The task: find the pressure at which Cu2O (Pn-3m) has a minimum direct gap of 0.619 eV, within 0.010 eV. We calculate with PBEsol in VASP. We restrict the search to 0, 4, 8 and 16 GPa, since these are the only settings at which a run is possible.

At 0 GPa, our first run yields 0.550 eV. Our first choice is the setting at one end of the range, and the result is too low. Only one side is left to search. We continue with 8 GPa, which gives 0.687 eV. A linear estimate from the last two runs points to about 4.0 GPa. We run at 4 GPa, the closest setting we have, and get 0.621 eV. This is within the tolerance, so the search stops here.

Here are all the runs from this section, in the order we carried them out.

| pressure (GPa) | minimum direct gap (eV) |
|---|---|
| 0 | 0.550 |
| 8 | 0.687 |
| 4 | 0.621 |